This section searches 11 crystals of space group Pmmm for one with a density of states near the Fermi level of 0.809 states/eV per atom, to within 0.030 states/eV per atom. Candidates are calculated one at a time with RPBE in GPAW. Before these calculations, the structures were relaxed with a different method, PBEsol. For all candidates the mean atomic mass is available in advance, as shown below.

```
candidate    mean atomic mass (u)
FeNiPdPt                    104.0
HfTiSi2                      70.6
HfTi2NbSi4                   59.9
NiPdPtRu                    115.3
CoCu3                        62.4
Ti3NbSi2Ge2                  54.7
TiVSi2                       38.7
CoNiPdPt                    104.8
FeCoNiPd                     70.0
AlFePtRh                     95.2
MnNiPdPt                    103.8
```

The choice was guided by a trend seen in earlier results for crystals of space group Pmmm, namely that a higher mean atomic mass mostly comes with a higher density of states near the Fermi level. The first calculation is made for CoNiPdPt and gives 1.314 states/eV per atom. This is too high, so a crystal with a lower mean atomic mass is tried next: CoCu3, whose mean atomic mass is 62.4 u. It gives 0.826 states/eV per atom. The result agrees with the target of 0.809 states/eV per atom within the tolerance, and the search among the crystals ends here.